Among 11 crystals that contain gallium, the target is a Debye temperature of 210.5 K to within 7.0 K. Calculations use PET-OMat-S in UPET 0.3.1 and treat one candidate at a time.

The mean atomic mass of each candidate, known beforehand, is listed here.

```
candidate     structure  mean atomic mass (u)
Ga4In2As3N3          Cm                    65
Al2Ga3SbAs3P         Cm                    64
Al4GaAsP4            Cm                    38
MnGa4Ir3          Im-3m                   114
AlGaBiP              P1                    84
Ga2InBAs4          P3m1                    71
AlGaIn2As2P2       Pmm2                    67
GaIn2As2P          Imm2                    80
Ta6GaPb            Pm-3                   170
Ga12W              Im-3                    79
AlGaBAs3           P3m1                    55
```

Earlier results for crystals that contain gallium show that those with a higher mean atomic mass mostly have a lower Debye temperature. This guides the choice of candidates. First, Al4GaAsP4 is calculated. Its Debye temperature is 470.1 K. Too high. Next is Ta6GaPb, whose mean atomic mass is higher at 170 u. Result: 197.4 K. That is too low, so a crystal with a lower mean atomic mass comes next: MnGa4Ir3, with a mean atomic mass of 114 u. It gives 294.3 K. After three runs, the search ends without a match. The results and the guiding rule place the required mean atomic mass between 114 u and 170 u, but no untried candidate falls in that interval. The nearest value came from Ta6GaPb, with 197.4 K.